The question was which of 15 crystals of space group Cm has a band gap of 0.838 eV, within 0.200 eV. The band gap had to be calculated with HSE06 in VASP 6.6.1 for one candidate at a time. For the structures themselves, I relied on an earlier relaxation with r2SCAN.

Below is the mean atomic mass of every candidate, which did not need to be calculated:

| candidate | mean atomic mass (u) |
|---|---|
| Al2InBi2As | 110 |
| Ge2Sb2Se5 | 87 |
| Al3In2Sb2P3 | 65 |
| Al4Sb2AsP | 57 |
| AlGa3B2N6 | 28 |
| Sc3InO6 | 35 |
| TiSn3Se4S4 | 71 |
| LaYSc2O6 | 41 |
| Sc2SiGeO7 | 28 |
| AlIn3N4 | 53 |
| ZnCd2Hg3Te3S3 | 114 |
| Si3Ge3SnC | 54 |
| Sc2GeSnO7 | 36 |
| Ca2Fe2BrClO4 | 37 |
| Ba2CuAgO3 | 71 |

To choose the next candidate, I relied on earlier results for crystals of space group Cm: those with a higher mean atomic mass mostly show a smaller band gap. The search began with Sc2SiGeO7, which gave 6.453 eV. As the value was too high, I moved to Ge2Sb2Se5, whose mean atomic mass of 87 u is higher. It gave 0.215 eV. The result being too low, the next candidate was TiSn3Se4S4, which has a lower mean atomic mass (71 u). It gave 0.757 eV. This crystal is therefore the one sought, found after three runs.